At which pressure does the volume per atom of ZrTi3Si2Ge2 (Pmm2) come to 15.9 Å³, within 0.1 Å³? I settle this with PBE calculations in VASP. The set of settings I can compute is fixed to 0, 4, 8, 12 and 16 GPa, and no other setting can be checked.

At 0 GPa, the first calculation yields 16.4 Å³. The last run left the value too high. Given that pressure lowers the volume per atom, the next setting should be 8 GPa. With it I get 15.3 Å³. A straight line through the last two runs reaches the target at about 3.6 GPa. The nearest available setting is 4 GPa, which gives 15.9 Å³. That meets the target of 15.9 Å³ within the tolerance, and the search ends after three runs.